### Determination of the share of Ta replaced by Mn at which Ta (bcc) attains a specified density of states near the Fermi level

At which share of Ta replaced by Mn does the density of states near the Fermi level of Ta (bcc) come to 1.216 states/eV per atom, to within 0.002 states/eV per atom? This is answered here by PBE calculations using Quantum ESPRESSO. Runs are limited to the following settings: 0, 3.12, 6.25 and 12.5 %.

The first run, at 6.25 %, gives 1.212 states/eV per atom. The value is below the target, and the direction of change is not yet known, so 12.5 % is tried next. It gives 1.187 states/eV per atom. The last step went in the wrong direction, so 3.12 %, on the other side, is tried next. It gives 1.216 states/eV per atom. With this result inside the tolerance, the search is complete after three runs.